Selecting from crystals that contain lanthanum by density of states near the Fermi level

The aim is to find, among 13 crystals that contain lanthanum, one with a density of states near the Fermi level of 0.287 states/eV per atom (tolerance 0.030 states/eV per atom). Each candidate is calculated in turn with PBEsol in Quantum ESPRESSO. Each candidate's volume per atom, from earlier calculations:

```
candidate	volume per atom (Å³)
SrLa (CsCl type)	42.0
LaZnNi (P-62m)	18.9
La2MgTl (Heusler)	29.8
LaYTi2Se6 (Fm-3m)	23.1
La6ZnAlC2 (P4/mmm)	26.9
Ca2LaGeP (P4mm)	31.6
LaGa (Cmcm)	26.5
LaTaCd2N4 (I-4m2)	14.0
La2CoGeO6 (P4/mmm)	11.3
NaLaTa2O6 (P4/mmm)	12.8
La2Ni2I (P-6m2)	24.9
LaMnO3 (cubic perovskite)	11.4
La2GaRuO6 (P4/mmm)	11.8
```

For crystals that contain lanthanum, earlier results mostly pair a larger volume per atom with a higher density of states near the Fermi level, and this guides the search.

We start with La2Ni2I, which gives 0.937 states/eV per atom. Since the value is too high, we pick La2GaRuO6 with its smaller volume per atom (11.8 Å³) and obtain 0.330 states/eV per atom. Too high. Next is La2CoGeO6, with the smaller volume per atom of 11.3 Å³, giving 0.270 states/eV per atom. That is within tolerance. This crystal is the one looked for, and the search ends.